Which of 13 crystals of space group P4/nmm has an effective electron mass of 0.440 mₑ, within 0.010 mₑ? The effective electron mass is calculated for one candidate at a time. The calculations use PBEsol in Quantum ESPRESSO 7.5. For each candidate, the band gap has already been calculated. The values are collected below.

```
candidate    band gap (eV)
KLiTe                 2.49
SrIF                  4.33
Na2GaH4ClO4           4.12
NaLiO                 3.34
LaSF                  1.29
ZrSO                  0.60
BaClF                 5.23
KMgSb                 1.31
LaCuSeO               1.44
YClO                  4.86
CaClF                 5.52
PbClF                 3.34
BaIF                  3.76
```

Earlier results cover crystals of space group P4/nmm. In them, the effective electron mass is mostly larger where the band gap is larger. This helps decide which candidate to try.

Start with YClO. The calculation gives 0.516 mₑ. The value is too high. The next crystal, BaIF, has a smaller band gap: 3.76 eV. It gives 0.466 mₑ. That is too high. So the next crystal should have a smaller band gap. The choice is NaLiO, with a band gap of 3.34 eV. It gives 0.489 mₑ. The result for NaLiO moved away from the target. This goes against the rule of thumb. So the band gap is not all that counts. The search goes on. With the result above the target, LaCuSeO follows, having a band gap of 1.44 eV, which is smaller. Its result is 0.546 mₑ. This step went the wrong way. LaCuSeO was chosen for its band gap, but the result moved away. The band gap alone does not decide. The search continues. Being too high, the value calls for a smaller band gap. For ZrSO, with 0.60 eV, the result is 0.403 mₑ. The last two results define a straight line. That line meets the target at a band gap near 0.82 eV. So LaSF is next, at 1.29 eV. It yields 0.441 mₑ. The search ends here. This crystal is the one sought.